## Pressure required for a target volume per atom of Ta2Pb2O7 (Fd-3m)

Target: a volume per atom of 13.422 Å³ for Ta2Pb2O7 (Fd-3m), within 0.050 Å³, set by pressure. Runs use PBE in Quantum ESPRESSO 7.5. Calculations are available only at 0, 3, 6 and 12 GPa.

Starting at 0 GPa gives 14.356 Å³. The current value is too high. It is known that pressure lowers the volume per atom, so the search moves to 6 GPa and obtains 13.853 Å³.

A linear estimate from the last two runs puts the target near 11.1 GPa. The closest setting available is 12 GPa, which gives 13.424 Å³. This meets the target within the tolerance, and no further runs are needed.

Below, the same runs appear in the order in which they were carried out.

| pressure (GPa) | volume per atom (Å³) |
|---|---|
| 0 | 14.356 |
| 6 | 13.853 |
| 12 | 13.424 |